The aim is to find, among 11 crystals of space group P6_3/m, one with a formation energy of 0.176 eV/atom (tolerance 0.040 eV/atom). Each candidate is calculated in turn with PET-OMat-S in UPET.

Known volumes per atom from earlier calculations, per candidate:

```
candidate  volume per atom (Å³)
Mg3Ge                      21.0
TlFe3Te3                   24.2
Sn3As4                     33.3
Sr3CrN3                    20.3
Ge3P4                      24.1
Ge3N4                      12.7
Mg3Si                      20.8
Ge3Sb4                     34.1
Ge3As4                     27.6
Sr3AlN3                    19.6
Sr3GaN3                    19.6
```

Earlier results for crystals of space group P6_3/m show that those with a larger volume per atom mostly have a higher formation energy. That guides the choice here. TlFe3Te3 first: −0.136 eV/atom. The result is too low. Ge3As4, whose volume per atom is 27.6 Å³ and so larger, gives 0.194 eV/atom. This crystal meets the target within the tolerance. Total: two runs.